Which of 10 films that contain tin has a surface energy of 0.46 J/m², within 0.03 J/m²? To find out, the surface energy is calculated with MACE-MPA-0 in MACE 0.3.16, one candidate at a time.

For every candidate, the mean nearest-neighbour distance is known from previous calculations, as the following table shows.

| candidate | crystal structure | film | mean nearest-neighbour distance (Å) |
|---|---|---|---|
| AuPdSn8(010) | C222 | 17.3 Å | 2.824 |
| Si3Ge2SnC2(11-20) | P3m1 | 7.2 Å | 2.091 |
| CdSn2Te2Se(010) | P2_1/m | 4.4 Å | 2.829 |
| MgSnAs2(110) | I-42d | 4.3 Å | 2.599 |
| Mg3SnPb2Se6(010) | C2/m | 18.5 Å | 2.780 |
| SnSiO4(110) | I4_1/amd | 4.6 Å | 1.744 |
| AuSn4(001) | Ccce | 6.7 Å | 2.775 |
| ZnFeNiSn(110) | P4mm | 6.4 Å | 2.558 |
| SnPb4TeSe4(010) | R3m | 8.7 Å | 2.884 |
| Mn2FeSn(100) | Ama2 | 8.6 Å | 2.586 |

In earlier calculations on films that contain tin, a larger mean nearest-neighbour distance has mostly been accompanied by a lower surface energy, which gives the search a sensible direction.

The first candidate is AuSn4(001), and its surface energy comes out at 0.37 J/m².

Being too low, the result points towards a smaller mean nearest-neighbour distance, so MgSnAs2(110) is tried next. Its mean nearest-neighbour distance is 2.599 Å, and it yields 0.47 J/m².

This result is close enough to the target of 0.46 J/m², which makes this crystal the one sought.